Our task is to locate the share of Sr replaced by Ba that brings the formation energy of Sr3CdSiGe4 (Cm) to -0.520 eV/atom, within 0.002 eV/atom, by means of PET-MAD-S 1.6 calculations in UPET. Runs may be carried out at 0, 33.3, 66.7 and 100 %, and at no other settings.

The calculation at 66.7 %, our starting point, gives -0.501 eV/atom. The result lies above the target. To learn in which direction to move, we make a second run at 0 % and obtain -0.478 eV/atom. The last step went in the wrong direction, so the next run is made on the other side, at 100 %. It gives -0.519 eV/atom. The result is within the tolerance, so the target of -0.520 eV/atom is met and no further runs are needed.